Finding a crystal with a given ionisation energy among films that contain silicon

Here the question is which of 8 films that contain silicon reaches an ionisation energy of 6.419 eV, give or take 0.100 eV. The ionisation energy is computed for one candidate at a time, with r2SCAN in VASP 6.6.1. From earlier calculations we already know the mean nearest-neighbour distance of every candidate, as the following table shows.

| candidate | crystal structure | film | mean nearest-neighbour distance (Å) |
|---|---|---|---|
| SiGeO4(001) | P2_1 | 14.1 Å | 1.6404 |
| HfSiC2(11-20) | R3m | 4.9 Å | 1.9213 |
| SiGe2C(11-20) | P3m1 | 7.1 Å | 2.0462 |
| SnSiO4(010) | Cmmm | 12.9 Å | 1.8438 |
| TiSiO4(100) | C2/m | 13.3 Å | 1.7922 |
| Cu2SiSeS2(010) | Imm2 | 11.0 Å | 2.1797 |
| Ge2SiN4(010) | P2_1/m | 6.0 Å | 1.7188 |
| Si2GeN4(010) | P2_1/m | 7.4 Å | 1.7010 |

Earlier results for films that contain silicon show that those with a larger mean nearest-neighbour distance mostly have a lower ionisation energy, and we use this to guide the choice.

Starting with HfSiC2(11-20), we obtain 3.768 eV. This is too low, so we move to a crystal with a smaller mean nearest-neighbour distance: SiGeO4(001), with 1.6404 Å. It gives 8.378 eV. We next take TiSiO4(100), whose mean nearest-neighbour distance of 1.7922 Å is closest to the linear estimate of 1.7598 Å from the last two results. It gives 6.015 eV. A linear estimate from the last two results places the target near a mean nearest-neighbour distance of 1.7662 Å. The nearest remaining candidate is Ge2SiN4(010) (1.7188 Å), which yields 6.400 eV. After four runs, Ge2SiN4(010) gives 6.400 eV, which meets the target of 6.419 eV.